### Among crystals of space group I4/mmm that contain oxygen, a crystal with the wanted minimum direct gap

Among 11 crystals of space group I4/mmm that contain oxygen, the aim is to find a crystal with a minimum direct gap of 3.978 eV, within 0.200 eV. The calculations use HSE06@PBE in GPAW and treat one candidate at a time. The calculations start from structures that had been relaxed beforehand with PBE.

The following table lists the candidates and their mean atomic masses, which are already known.

```
candidate  mean atomic mass (u)
Zr2HfO6                    50.8
Ta2O5                      63.1
Sr4P2O                     61.2
Sr4As2O                    73.8
SiO2                       20.0
Sr4Bi2O                   112.1
BaO2                       56.4
Sr4Sb2O                    87.1
KAgO                       54.3
Cd2SiO4                    45.3
Ca2SiO4                    24.6
```

Since earlier results for crystals of space group I4/mmm that contain oxygen show that those with a higher mean atomic mass mostly have a smaller minimum direct gap, the mean atomic mass of each candidate offered a guide to where its minimum direct gap would lie.

Sr4Sb2O is calculated first. Its minimum direct gap is 1.831 eV. This is too low, so a crystal with a lower mean atomic mass is next: BaO2, whose mean atomic mass is 56.4 u. It gives 3.976 eV. The search ends here, as this crystal is the one that was looked for.